Looking for the thickness of a film with (110) faces that gives MgSiN2 (I-42d) the wanted ionisation energy

Looking for the thickness of a film with (110) faces that puts the ionisation energy of MgSiN2 (I-42d) at 6.234 eV to within 0.005 eV, using HSE06@PBE calculations in GPAW. The crystal structures were relaxed beforehand with PBE. The available settings are limited to 4.9, 6.5, 8.2 and 9.8 Å, and the answer must be sought among these.

Run 1 at 6.5 Å gives 6.146 eV. That falls short, but one run isn't enough to pick a direction. At 4.9 Å we get 5.925 eV. Wrong way. A run at 8.2 Å, on the opposite side, gives 6.237 eV. Close enough to 6.234 eV, so we're done.